To find the pressure that brings the volume per atom of LiZnP (half-Heusler) to 14.036 Å³ (within 0.090 Å³), I ran a series of r2SCAN calculations with GPAW 26.7.0. The choice is limited to 0, 4, 8 and 12 GPa, so any answer has to be one of those.

The first run, at 0 GPa, gives 15.488 Å³. The value so far is too high. Since pressure lowers the volume per atom, the next setting to try is 8 GPa, and that gives 14.097 Å³. That meets the target within the tolerance, and the search ends here.